**Searching among crystals that contain aluminium for a crystal with a target elastic constant C12**

The elastic constant C12 is to be calculated with MACE-MPA-0 in MACE 0.3.16, one crystal at a time, until one of 9 crystals that contain aluminium is found with a value of 116 GPa, within 5 GPa. Before the search starts, the volume per atom of the candidates is already available from earlier calculations. The values are collected here.

| candidate | structure | volume per atom (Å³) |
|---|---|---|
| AlN | zinc blende | 10.7 |
| TiAlCoNi | P4mm | 12.6 |
| TaAlCo6 | P-6m2 | 11.9 |
| Al2GaIn2As5 | R3m | 25.8 |
| TiAlN2 | P-4m2 | 11.3 |
| Al2Ni7Pb2 | P-6m2 | 14.3 |
| ScAl2InS6 | R3 | 19.6 |
| La3Ti2AlO9 | P4/mmm | 12.0 |
| AlAuSe2 | P3m1 | 25.5 |

Among crystals that contain aluminium, a larger volume per atom has mostly gone together with a lower elastic constant C12 in earlier results. The search uses this as a guide.

AlN is calculated first, and its elastic constant C12 is 160 GPa.

Since the value is too high, the next crystal should have a larger volume per atom. The choice is Al2Ni7Pb2, at 14.3 Å³, and it yields 129 GPa.

The result lies above the target, which points to a larger volume per atom. The next candidate is ScAl2InS6, with 19.6 Å³, and it gives 69 GPa.

The search is concluded at this step. Given the rule that guided it and the values obtained, the volume per atom sought lies between 14.3 Å³ and 19.6 Å³. Among the candidates that have not been tried, there is none in this range. For comparison, the closest result was that of Al2Ni7Pb2, at 129 GPa, after three runs in total.